The goal is a crystal with a minimum direct gap of 1.370 eV, within 0.030 eV. The candidates are 11 crystals that contain sulfur. We compute them one after another with PBE in CP2K. Known values of the formation energy, from earlier calculations, are listed for each candidate in the table.

| candidate | formation energy (eV/atom) |
|---|---|
| Cs5LiS6 (Amm2) | -0.862 |
| TlAu3S2 (C2/m) | -0.061 |
| Mg2ZrHfS6 (R3) | -1.490 |
| MgZn2Cd2S5 (C2/m) | -0.689 |
| Ba2ZnS3 (P-6) | -1.418 |
| CdZnS2 (P3m1) | -0.740 |
| Zn5PbS6 (P3m1) | -0.728 |
| MgPb2Se2S (P-3m1) | -0.757 |
| Ge4Sn2TeSeS4 (Amm2) | -0.246 |
| Zn6Se5S (Cm) | -0.744 |
| ZrHf3S8 (P-42m) | -1.389 |

The choice of candidates follows a trend in earlier results for crystals that contain sulfur. There, a higher formation energy mostly comes with a smaller minimum direct gap.

MgZn2Cd2S5 is calculated first. The result is 0.762 eV.

This falls short of the target. The next candidate has a lower formation energy. We choose ZrHf3S8, with -1.389 eV/atom, which yields 0.938 eV.

The result is too low. We therefore pick a crystal with a lower formation energy: Mg2ZrHfS6, at -1.490 eV/atom. It gives 1.989 eV.

By a linear estimate, the target corresponds to a formation energy of about -1.431 eV/atom. Ba2ZnS3, at -1.418 eV/atom, is the nearest remaining choice. It yields 1.370 eV.

The target, 1.370 eV, is thus met by this crystal. In total the search took four runs.